At which pressure does the effective hole mass of AlIn3B2N6 (Cm) reach 0.522 mₑ, within 0.005 mₑ? Calculations with r2SCAN in VASP 6.6.1 are used to answer this question. Calculations are available only at the following settings: 0, 2.5, 5 and 10 GPa.

The search begins at 0 GPa, where the result is 0.430 mₑ. The search began at the very edge of the available settings, and that first result fell short. The next step was therefore 2.5 GPa, and it produced 0.454 mₑ. A straight line through the last two runs reaches the target at about 9.6 GPa. The nearest available setting is 10 GPa, which gives 0.520 mₑ. The value is acceptably close to 0.522 mₑ, and no further runs are required.

All runs mentioned in the preceding account appear in the table below, listed in the order in which they were performed.

| pressure (GPa) | hole mass (mₑ) |
|---|---|
| 0 | 0.430 |
| 2.5 | 0.454 |
| 10 | 0.520 |